On the pressure required for a given density of Ga2Ge2Se5 (P-3m1)

The aim is to find the pressure at which the density of Ga2Ge2Se5 (P-3m1) equals 6.23 g/cm³, within a tolerance of 0.03 g/cm³. The calculations use rev-vdW-DF2 in VASP. The set of settings at which calculations were possible is limited to 0, 2, 4 and 6 GPa.

The starting point is 0 GPa, for which the calculation returns 5.64 g/cm³. At this stage the result is too low. It is known that pressure raises the density, and the search therefore moves to 2 GPa. This setting gives 5.88 g/cm³. On a linear estimate from the last two points, the target should be reached at roughly 4.9 GPa. At 4 GPa, the nearest setting available, the calculation gives 6.06 g/cm³. A straight line through the last two results reaches the target at about 5.9 GPa. The nearest available setting is 6 GPa, which gives 6.23 g/cm³. This value meets the target of 6.23 g/cm³ within the tolerance, so no further runs are required.